This section identifies which of 11 crystals that contain tin reaches a band gap of 1.388 eV to within 0.070 eV. Each candidate is calculated in turn with revPBE in PySCF. The geometries entering these calculations had been relaxed with PBE. The table below gives the known mean atomic mass for every candidate.

| candidate | mean atomic mass (u) |
|---|---|
| Si5Ge5Sn2 (P3m1) | 62 |
| Pt3Sn (Cu3Au type) | 176 |
| Sr2TiSnO6 (P4/mmm) | 44 |
| Ta3SnS6 (P6_3/mcm) | 85 |
| SrSnO3 (cubic perovskite) | 51 |
| Si4Sn (R-3m) | 46 |
| TiGe2SnO6 (P4/mmm) | 41 |
| TiSnPb2O6 (P4/mmm) | 68 |
| SiSnC2 (P6_3mc) | 43 |
| Ba2TiSnO6 (Pmm2) | 54 |
| Si3Ge4Sn (Amm2) | 62 |

The choice of candidates follows a trend from earlier results for crystals that contain tin: a higher mean atomic mass mostly comes with a smaller band gap. The first candidate is Ta3SnS6, with a calculated band gap of 0.000 eV. This is below the target, so a crystal with a lower mean atomic mass is next: TiGe2SnO6, with 41 u. It gives 1.430 eV. The search is thus complete after two runs, with this crystal as the result.